Using VASP with r2SCAN, we search for the biaxial strain in the (001) plane at which In3As2P (Imm2) reaches a mean nearest-neighbour distance of 2.576 Å, within 0.001 Å. Calculations are available only at the following settings: -1.6, -0.8, 0, +0.8 and +1.6 %.

The search begins at +0.8 %, where the result is 2.595 Å. The value so far is too high. Since stretching a crystal usually moves its atoms apart, the next setting should lie on the side this indicates, so we try -0.8 %. It gives 2.582 Å.

A linear estimate from the last two runs puts the target at about -1.54 %. The nearest setting we can use is -1.6 %, and it gives 2.576 Å. That is close enough to 2.576 Å, and the search stops after three runs.